This search determines the biaxial strain in the (001) plane that gives B2AsN (P-4m2) a strain normal to the plane of -0.30 % within 0.10 %. Each run is a PET-OMat-S calculation in UPET 0.3.1. The available settings are limited to -2, -1, +1 and +2 %.

A first run at +2 % yields -0.66 %. So far the result is too low. It is known that a crystal that is stretched in a plane usually gets thinner across it. This points to -1 % as the next setting, and it gives 0.63 %. The last two runs define a straight line that meets the target at about +1.2 %. Running at the nearest available setting, +1 %, gives -0.32 %. The result lies close enough to the target of -0.30 %, so no further run is needed.